Which of 15 crystals that contain aluminium has an effective electron mass of 0.97 mₑ, within 0.03 mₑ? The effective electron mass is calculated for one candidate at a time with PBEsol in VASP 6.6.1.

The band gap of each candidate, known from earlier calculations, is listed below.

```
candidate           band gap (eV)
Y3AlGa3InN8 (C222)          1.707
YAl2Ga2InP6 (Cm)            1.187
YAl2GaN4 (Pmmm)             1.704
LiAlO2 (I4_1/amd)           5.979
ZrHfNbAlO8 (I-4)            2.955
CaLaAlO4 (I4mm)             3.003
BaLaAlO4 (I4mm)             2.653
LiAlSe2 (Pna2_1)            3.050
GaAl3As4 (P3m1)             1.049
MgAlGa3CdS8 (R3m)           1.454
Li3AlN2 (I4_1/amd)          0.515
ScAlN2 (P4/mmm)             0.576
La2AlBO6 (P4/mmm)           2.901
La3AlO6 (Cmc2_1)            4.187
Al2HgS4 (spinel)            1.314
```

Earlier results for crystals that contain aluminium show that those with a larger band gap mostly have a larger effective electron mass, which guides the choice of candidates.

Starting with ScAlN2, the result is 0.20 mₑ. Since the value is too low, La3AlO6 follows, with its larger band gap of 4.187 eV. The result is 0.99 mₑ. At 0.99 mₑ, La3AlO6 meets the target of 0.97 mₑ in two runs.